# The pressure that gives LaAlO3 (Imma) a chosen lattice parameter c

The lattice parameter c of LaAlO3 (Imma) should come to 5.3474 Å, within 0.0020 Å. The pressure that achieves this is sought with PBEsol in VASP 6.6.1. The available settings are 0, 1.5, 3 and 4.5 GPa, and nothing in between can be run.

At 0 GPa, the first result is 5.3623 Å.

The value so far is too high. Since pressure usually shortens the lattice parameters, the next setting is 1.5 GPa. It gives 5.3486 Å. Close enough to 5.3474 Å. The search stops after two runs.